### On locating a prescribed minimum direct gap among crystals that contain aluminium

It is asked which of 15 crystals that contain aluminium has a minimum direct gap of 1.667 eV, within 0.200 eV. The minimum direct gap is calculated with LDA in SIESTA 5.4.2 for one candidate at a time. The crystal structures had been relaxed beforehand with PBE. The following table gives the mean atomic mass of the candidates, which is available before any calculation is made.

| candidate | structure | mean atomic mass (u) |
|---|---|---|
| MgZnAl4O8 | F-43m | 23.3 |
| Al2GaSb3 | P3m1 | 81.5 |
| Sr2NbAlO6 | P4/mmm | 39.1 |
| AlGaIn2N4 | P3m1 | 47.8 |
| AlBN2 | R3m | 16.5 |
| NbAlO4 | C2/m | 30.6 |
| CdAl2O4 | spinel | 32.9 |
| AlPO4 | P3_121 | 20.3 |
| ZnAlInO4 | R3m | 38.7 |
| AlGa2As3 | P3m1 | 65.2 |
| Na4VAlO6 | F222 | 22.2 |
| Y6AlN7 | C2/m | 47.0 |
| Al4SiO8 | C2/m | 20.3 |
| GaAl3N4 | P3m1 | 25.8 |
| Al5As2P3 | R3m | 37.8 |

In earlier results for crystals that contain aluminium, the minimum direct gap mostly falls as the mean atomic mass rises, a higher mean atomic mass going with a smaller minimum direct gap. This trend guides the selection. The calculation is first performed for AlBN2, yielding a minimum direct gap of 3.911 eV. Since the value exceeds the target, a candidate with a higher mean atomic mass is chosen, namely Sr2NbAlO6 (39.1 u). The calculation yields 1.059 eV. If the last two results are joined by a straight line, the target corresponds to a mean atomic mass of about 34.3 u. Among the remaining crystals, CdAl2O4, at 32.9 u, lies nearest. It yields 2.619 eV. A straight line through the last two points meets the target at a mean atomic mass of about 36.7 u. The candidate nearest to this among those left is Al5As2P3 (37.8 u), which gives 2.017 eV. A linear estimate from the last two results puts the target at a mean atomic mass of about 40.6 u. The closest remaining candidate is ZnAlInO4 (38.7 u), for which 1.826 eV is obtained. This crystal meets the target of 1.667 eV within the tolerance and is thus the one that was sought. The search required five runs.